Finding the biaxial strain in the (100) plane that gives HfPtS4 (P2/m) a target minimum direct gap

The goal is a minimum direct gap of 0.781 eV, within 0.010 eV, for HfPtS4 (P2/m), and the setting we vary is the biaxial strain in the (100) plane. All runs use rev-vdW-DF2 in VASP 6.6.1. Because runs can only be done at -3.6, -2.4, -1.2 and 0 %, the question has to be settled at one of these settings.

The search begins at −3.6 %, where the value is 0.746 eV. Since the extreme setting we began with gave a value that was too low, the search could only proceed in one direction. Running −1.2 % next gave 0.856 eV. A linear estimate based on the last two runs suggests about −2.8 %, so the next run is at −2.4 %, which comes out at 0.806 eV. No available setting gives a result within the tolerance. The target, 0.781 eV, falls between what −3.6 % and −2.4 % produce, and these two are neighbours in the range. Of them, −2.4 % comes closest at 0.806 eV. Interpolating linearly between the two results puts the target at roughly −2.9 %.